Here we go through 9 crystals of space group Pa-3, calculating the shear modulus of one at a time with r2SCAN+D3(BJ) in VASP, until one reaches 34.65 GPa within 3.00 GPa.

Here are the mean nearest-neighbour distances of the candidates, from calculations done before.

| candidate | mean nearest-neighbour distance (Å) |
|---|---|
| RuS2 | 2.2309 |
| PtS2 | 2.3950 |
| TiS2 | 2.4466 |
| AlP | 2.3090 |
| RuSe2 | 2.4690 |
| AlAs | 2.4031 |
| AlSb | 2.6328 |
| TiTe2 | 2.8588 |
| TiSe2 | 2.5762 |

In earlier results for crystals of space group Pa-3, a larger mean nearest-neighbour distance usually came with a lower shear modulus. The search makes use of this.

The search begins with TiSe2. Its calculated shear modulus is 39.67 GPa. The result is above the target. Next is AlSb, with a larger mean nearest-neighbour distance of 2.6328 Å, which gives 37.55 GPa. This crystal meets the target of 34.65 GPa, so the search stops after two runs.